Tuning the formation energy of TaMo3CN3 (P3m1) through the share of Mo replaced by W

To find the share of Mo replaced by W at which TaMo3CN3 (P3m1) attains a formation energy of -0.40 eV/atom, within 0.01 eV/atom, we performed a series of PET-OMat-S calculations with UPET. Since runs are possible only at 0, 33.3, 66.7 and 100 %, the answer is restricted to these values.

We began at 66.7 %, where the calculation yields -0.47 eV/atom. As this falls short of the target and the direction of the dependence was not yet known, we made a second run at 33.3 % and obtained -0.49 eV/atom. The value moved away from the target with the last step, so a run on the opposite side, at 100 %, was carried out and gives -0.40 eV/atom. This value lies within the tolerance, so the search was complete after three runs.